The question is at which biaxial strain in the (001) plane the in-plane stress of TaO2F (P4_2/mmc) reaches -11.31 GPa, within 2.00 GPa. Calculations with PET-OMat-S in UPET 0.3.1 provide the answer. Only the settings -3, -1.5, +1.5 and +3 % can be examined, as the runs are restricted to these values.

At +1.5 %, the initial run yields 6.38 GPa. It is known that more stretching needs more tensile stress. As the result so far was too high, the search continued with -3 %, yielding -16.95 GPa. The straight line connecting the two latest results crosses the target at about -1.9 %, and the nearest available choice, -1.5 %, gives -7.74 GPa. The search ended without a suitable setting. The target of -11.31 GPa lies between the results for the neighbouring settings -3 % and -1.5 %, but neither comes within the tolerance. The closer of the two is -1.5 %, with -7.74 GPa, and a straight line between the two results reaches the target at about -2.1 %.